Using PBEsol in VASP 6.6.1, the strain along [001] under uniaxial stress is varied until the volume per atom of LiBO2 (P2_1/c) lies within 0.010 Å³ of 9.122 Å³. The available settings were limited to -2.25, -1.5, -0.75 and 0 %.

Starting at 0 %, the calculation gives 9.254 Å³. It is known that stretching a crystal usually gives it more volume. With the current value too high, this points to -1.5 %, and the result there is 9.124 Å³. This is within the tolerance, and the search ends after two runs.